We search for the strain along [100] under uniaxial stress at which the density of IrRu4W (Amm2) reaches 15.92 g/cm³ within 0.01 g/cm³, computing each run with revTPSS in VASP. We restrict the calculations to the settings -3.6, -2.4, -1.2 and 0 %, since the setup admits no others.

We begin with a run at 0 %. It gives 15.68 g/cm³. The current value is too low. Since stretching a crystal usually lowers its density, the search moves to -2.4 %, which gives 15.85 g/cm³. Drawing a straight line through the last two results, we expect the target at about -3.4 %. The run at -3.6 %, the nearest setting, yields 15.92 g/cm³. This is close enough to the target of 15.92 g/cm³, and the protocol ends after three runs.